Which strain along [001] under uniaxial stress gives Ni2Pd2Si3Ge (Pm) the uniaxial stress we want

What strain along [001] under uniaxial stress puts the uniaxial stress of Ni2Pd2Si3Ge (Pm) at 1.87 GPa? Within 0.20 GPa is good enough. We try settings one by one with MACE-MPA-0 in MACE. The choices are -1.5, -0.75, +0.75 and +1.5 %. Those are the only settings we can run.

The first run is at -0.75 %, and it gives -0.93 GPa.

Right now we are too low. Here is the physics: more stretching needs more tensile stress. That points to +1.5 %. The result is 1.83 GPa.

Close enough to 1.87 GPa. We can stop.